### Dependence of the density of Mg3CoF8 (C2/m) on share of Mg replaced by Zn

Calculations with PBEsol in Quantum ESPRESSO 7.5 are used to determine the share of Mg replaced by Zn at which Mg3CoF8 (C2/m) has a density of 4.859 g/cm³, within 0.070 g/cm³. Because the runs were restricted to 0, 33.3, 66.7 and 100 %, intermediate settings are not considered here.

A first calculation is made at 0 % and gives 3.540 g/cm³.

Because the opening run at the extreme end of the range already produced a value below the target, the search could move in one direction only. At 33.3 % the result was 3.998 g/cm³.

Drawing a straight line through the two most recent results puts the target near 96 %. The closest setting that can be used, 100 %, yields 4.883 g/cm³.

With this value inside the tolerance, no further runs are needed.